We look for a crystal among 8 crystals that contain niobium with a density of 14.133 g/cm³, to within 0.200 g/cm³. Each run covers one candidate, with PBE in SIESTA. For guidance, the table gives the mean atomic mass of every candidate, already known.

```
candidate    structure  mean atomic mass (u)
ZrNbMo2        Heusler                    94
NbN          NiAs type                    53
Sr2TiNbO6       P4/mmm                    41
Hf4TaNb3Re4       P2/m                   160
Li2TaNbO6           C2                    38
TaNb2CN2         P-6m2                    68
NbC            WC type                    52
Ba3ZrNb2O9        Cmmm                    56
```

For crystals that contain niobium, earlier results link a higher mean atomic mass mostly to a higher density. The next candidate is chosen accordingly.

The first calculation, for TaNb2CN2, gives 10.069 g/cm³. Since the value is too low, we pick ZrNbMo2, whose mean atomic mass is higher at 94 u. The result is 8.807 g/cm³. ZrNbMo2 breaks the rule of thumb, moving the result away from the target. So mean atomic mass is not all that counts, and the search goes on. Since the value is too low, we pick Hf4TaNb3Re4, whose mean atomic mass is higher at 160 u. The result is 14.219 g/cm³. This is the crystal that was looked for, and the search ends.